This section looks for the pressure that gives Cl (Cmce) a minimum direct gap of 6.404 eV, within 0.070 eV. All runs use G0W0@HSE06 in VASP 6.6.1. Before these calculations, all structures were relaxed with HSE06+D3. Calculations are available only at 0, 1.5, 3 and 6 GPa.

The search starts at 0 GPa. The result is 7.093 eV.

The first run used an extreme setting. Its value was too high. Only settings on one side remain. The next run uses 1.5 GPa. It gives 6.430 eV.

The tolerance is met. The search took two runs in total.